The aim is to find the biaxial strain in the (001) plane that brings the density of ZrIr3 (Cu3Au type) to 17.45 g/cm³, within a tolerance of 0.01 g/cm³. The calculations are carried out with PBE in VASP. It should be recorded that runs were possible at -0.5, 0, +0.5 and +1 % and at no other settings.

Starting at −0.5 %, the calculation yielded 17.71 g/cm³. Given that stretching a crystal usually lowers its density, a value that is too high indicates on which side the next setting should lie. Accordingly, +0.5 % was chosen and gave 17.53 g/cm³.

The last two results, joined by a straight line, indicate roughly +0.94 %. At +1 %, the closest setting, the result was 17.45 g/cm³. The target is thus met within the tolerance, and the search concludes.

All runs mentioned so far are summarised below, in the order they were made.

| strain (%) | density (g/cm³) |
|---|---|
| −0.5 | 17.71 |
| 0.5 | 17.53 |
| 1 | 17.45 |